We require the pressure that brings the volume per atom of NaBi (P4/mmm) to 28.4 Å³ (tolerance 0.1 Å³). Runs were made with SIESTA at the PBE level. Calculations can only be run at the following settings: 0, 0.5, 1 and 1.5 GPa.

The first run, at 0 GPa, gives 29.3 Å³. Because pressure lowers the volume per atom, a value that is too high points towards 1 GPa. That setting is run next and yields 28.4 Å³. This meets the target of 28.4 Å³ within tolerance. The search is complete after two runs.